Among 12 crystals of space group R3m that contain selenium, a crystal with a formation energy of -0.5861 eV/atom, to within 0.0200 eV/atom, was sought. Candidates were calculated one after another with LDA, using CP2K.

For all candidates, the mean atomic mass was available beforehand. The values are listed below.

| candidate | mean atomic mass (u) |
|---|---|
| SnPb4Te4Se | 153.7 |
| Al2TeSe2 | 67.9 |
| SnSb2Te2Se2 | 110.8 |
| Ga4TeSe2S | 74.6 |
| GaBiTeSe2 | 112.8 |
| Hg4SnTe4Se | 151.0 |
| Sc2Sb2Te3Se3 | 95.3 |
| Mg3Cd5Te6Se2 | 97.4 |
| Cd2TeSe | 107.8 |
| InBi3Se3S3 | 107.5 |
| SnAs2Te2Se2 | 97.4 |
| SnBi2Te2Se2 | 135.7 |

Earlier results for crystals of space group R3m that contain selenium showed that those with a higher mean atomic mass mostly had a higher formation energy, and this guided the choice of candidates.

1. The first calculation, for SnBi2Te2Se2, yielded -0.2609 eV/atom.
2. Being too high, the result led to the choice of Mg3Cd5Te6Se2, a crystal with a lower mean atomic mass of 97.4 u, which yielded -0.5788 eV/atom.

The value agreed with the target of -0.5861 eV/atom, so this crystal was taken as the one sought.